Which of these 10 crystals that contain arsenic has a density of 3.7 g/cm³, within 0.1 g/cm³? We find out by calculating density for one candidate after another with r2SCAN in VASP 6.6.1. Here's the mean atomic mass of each candidate, which we already know:

```
candidate    structure  mean atomic mass (u)
AlAs       zinc blende                    51
BaCd2AsP          P4mm                    94
Ni3PtAs8           R-3                    81
Ga5InAs6          P3m1                    76
BaCu2AsP          P4mm                    74
AlInAsN            R3m                    58
InAs         rock salt                    95
AlInAsP             Cm                    62
AgHgAsS3            Cc                    80
Al5InAs5P           Pm                    55
```

Looking at earlier results for crystals that contain arsenic, we see that a higher mean atomic mass usually comes with a higher density. That tells us where to look.

First up is BaCu2AsP: 5.2 g/cm³.

Since the result is above the target, we pick AlInAsN with its lower mean atomic mass of 58 u. That gives 5.2 g/cm³.

Too high. Next is AlAs, whose mean atomic mass is lower at 51 u, and it gives 3.7 g/cm³.

That's within the tolerance of the target, so we have found our crystal.